Picking a crystal by maximum lasting d-shell moment from crystals of space group P4/mmm that contain silicon

Aim: find which of 12 crystals of space group P4/mmm that contain silicon reaches a maximum lasting d-shell moment of 0.12 μB, give or take 0.01 μB. Method PBEsol+DMFT, program w2dynamics, one crystal at a time. The geometries come from an earlier relaxation with r2SCAN. DMFT describes the paramagnet at 600 K. I collect the maximum instantaneous d-shell moment of each candidate from earlier calculations in the table below.

```
candidate  max. instantaneous moment of a d shell (μB)
Ni5SiAs                                           1.00
Mn5AlSi4                                          2.65
NiIrSi4                                           0.97
ZnCo2Si                                           1.31
FeSi2                                             1.57
AlCo5Si4                                          1.32
Ru4SiGe                                           1.53
CdCo2Si                                           1.33
NiPtSi4                                           0.98
Pd4SiGe                                           0.76
RuSi2                                             1.39
NiSiGe                                            0.99
```

In earlier results for crystals of space group P4/mmm that contain silicon, maximum instantaneous d-shell moments and maximum lasting d-shell moments mostly rise together, a larger maximum instantaneous d-shell moment with a larger maximum lasting d-shell moment. That guides which candidate I try. I begin with Mn5AlSi4 and get 2.06 μB. Above target, so I go to NiIrSi4, with a smaller maximum instantaneous d-shell moment of 0.97 μB, and get 0.00 μB. Drawing a straight line through the last two points, I expect the target near a maximum instantaneous d-shell moment of 1.07 μB. I take Ni5SiAs (1.00 μB) and get 0.06 μB. Too low. I switch to a larger maximum instantaneous d-shell moment, choosing ZnCo2Si at 1.31 μB: 0.17 μB. Stopping the search. The rule I followed, together with the results so far, points to a maximum instantaneous d-shell moment between 1.00 μB and 1.31 μB for the crystal I am after. I have no untried candidate in that window. Of everything I computed, ZnCo2Si came closest, at 0.17 μB.